# Selecting from crystals that contain chlorine by minimum direct gap

Among 13 crystals that contain chlorine, one with a minimum direct gap of 4.2 eV is sought. The tolerance is 0.2 eV. Candidates are calculated one after another with PBE0@PBE in GPAW 26.7.0. The crystal structures had been relaxed with PBEsol before these calculations.

The candidates and their known mean atomic mass are listed below.

| candidate | mean atomic mass (u) |
|---|---|
| NaClF2 (R-3m) | 24 |
| CsAgCl2 (Cmcm) | 78 |
| MgAg6Cl8 (Fm-3m) | 64 |
| NaClO4 (Cmcm) | 20 |
| Li5BrCl4 (Immm) | 26 |
| CaCl2 (fluorite) | 37 |
| KLaAsCl (R3m) | 72 |
| LiAgCl2 (R-3m) | 46 |
| LiClO3 (Pnma) | 18 |
| SrLi4Se2Cl2 (P4/mmm) | 38 |
| Rb3Sb2Cl9 (P321) | 58 |
| LiClO4 (Cmcm) | 18 |
| BaCl2 (P-62m) | 69 |

The choice of candidates is guided by earlier results. For crystals that contain chlorine, those with a higher mean atomic mass mostly have a smaller minimum direct gap.

The first run is for LiClO3. It gives 7.4 eV. The result is too high. So the search turns to a higher mean atomic mass. The choice is Rb3Sb2Cl9, at 58 u. Its result is 3.8 eV. This is below the target. The next crystal is LiAgCl2, whose mean atomic mass of 46 u is lower. It gives 5.4 eV. The mean atomic mass of the wanted crystal is expected between 46 u and 58 u. This follows from the results so far and the rule used in the search. No untried candidate falls between these values. The search closes after three runs. The nearest result is that of Rb3Sb2Cl9, at 3.8 eV.